Which of 10 films with (110) faces has a maximum atomic spin moment of 2.74 μB, within 0.10 μB? We calculated the maximum atomic spin moment one candidate at a time with LDA in FLEUR MaX-R8.1. The geometries used here come from earlier relaxations with PBEsol.

Earlier calculations provide the density of states near the Fermi level for the candidates, as summarised in the table.

| candidate | crystal structure | film | DOS within 0.2 eV of the Fermi level (states/eV per atom) |
|---|---|---|---|
| Fe2Ni2Ru(110) | – | 8 Å, Ru at the surface | 1.30 |
| AlCo2Ru(110) | – | 8 Å, Ru at the surface | 1.34 |
| Ni4AuPt(110) | – | 8 Å, Au at the surface | 1.69 |
| MnAlNi2(110) | – | 8 Å, Mn at the surface | 0.65 |
| MnZn(110) | CsCl type | 6.2 Å | 0.94 |
| FeRu2Sn(110) | Heusler | 8.7 Å | 1.14 |
| Co5Pd2(110) | – | 9 Å, Pd at the surface | 1.17 |
| MnCoPt2(110) | – | 8 Å, Mn at the surface | 1.32 |
| FePt(110) | – | 8 Å, Fe at the surface | 1.21 |
| FeCoPt2(110) | – | 8 Å, Co at the surface | 1.24 |

In earlier results for films with (110) faces, the maximum atomic spin moment was mostly smaller where the density of states near the Fermi level was higher. The search uses this as a guide.

For Co5Pd2(110), the first candidate, the maximum atomic spin moment is 1.73 μB. This is too low, so we turned to a crystal with a lower density of states near the Fermi level: MnZn(110), whose density of states near the Fermi level is 0.94 states/eV per atom, gives 3.16 μB. The value is above the target, and the next candidate therefore has a higher density of states near the Fermi level. For FeRu2Sn(110), with 1.14 states/eV per atom, the result is 2.80 μB. That is close enough to the target, 2.74 μB, and the search ends with this crystal after three runs.